Adjusting pressure to set the lattice parameter b of In3Cu2Sn (Amm2)

For In3Cu2Sn (Amm2), the pressure giving a lattice parameter b of 3.1999 Å, within 0.0030 Å, was sought. The runs used PBEsol in VASP. Runs were available for 0, 1.5, 3 and 4.5 GPa, and only for these.

At 0 GPa, the starting point, the result was 3.2452 Å.

The result up to this point was too high, and pressure usually shortens the lattice parameters. The search accordingly moved to 1.5 GPa, where the value was 3.2201 Å.

A straight line through the last two runs reached the target at about 2.7 GPa. The nearest available setting was 3 GPa, which gave 3.1988 Å.

This lay close enough to 3.1999 Å, and the search was ended after three runs.